Which of 15 crystals of space group P3m1 has a minimum direct gap of 0.8 eV, within 0.1 eV? The minimum direct gap is calculated with PBE+D3(BJ) in VASP 6.6.1, one candidate at a time.

The table below gives the formation energy of every candidate, taken from earlier calculations.

```
candidate    formation energy (eV/atom)
W3MoTe4S4                       −0.4902
TiSn3Se3S5                      −0.6392
ScInO3                          −2.4118
ScGaO3                          −2.6548
CdPbSeS                         −0.4120
Ga4Te3S                         −0.3599
MgSiN2                          −0.9544
AlIn2As3                        −0.2310
ZrPtS4                          −1.0433
ScAlO3                          −3.1872
Mo4Te2Se3S3                     −0.6565
Mo4TeSeS6                       −0.8451
AlGa2As3                        −0.3432
Mg2BrCl3                        −1.9253
ZrTiS4                          −1.4962
```

For crystals of space group P3m1, earlier results suggest that a higher formation energy usually comes with a smaller minimum direct gap, so the choice follows that trend.

The first candidate is MgSiN2. Its minimum direct gap comes out as 1.6 eV.

The result is above the target. The next candidate should have a higher formation energy, and AlGa2As3 (formation energy −0.3432 eV/atom) gives 0.8 eV.

The search ends here after two runs: this crystal meets the target.